The aim was to find the biaxial strain in its plane at which the band gap of Bi2Te3 (single layer) reached 0.874 eV, within 0.010 eV. Calculations with PBE in the unnamed plane-wave code were used. Runs were possible only at 0, +0.75, +1.5 and +2.25 %.

The first run, at 0 %, gave 0.940 eV. An initial value above the target, obtained at the limit of the range, left settings on only one side to try. Next was +0.75 %: 0.872 eV. The result fell inside the tolerance, so no further runs were made. The search took two runs. The runs, interpolated, gave about +0.728 % as the setting for exactly 0.874 eV.